Finding the right biaxial strain in the (100) plane for the onset of strong absorption of AgGaS2 (I-42d)

In this part we want to find the biaxial strain in the (100) plane at which the onset of strong absorption of AgGaS2 (I-42d) reaches 4.13 eV, within 0.01 eV. To answer this we ran calculations with r2SCAN (shifted to the r2SCAN0 gap) in VASP. Only the settings 0, +1.2, +2.4 and +3.6 % were possible for the runs.

At +1.2 %, the result is 4.27 eV.

The result is too high. With only one point the direction is unclear, so we checked +3.6 % as well: 4.13 eV. This is close enough to 4.13 eV, and we are done after two runs.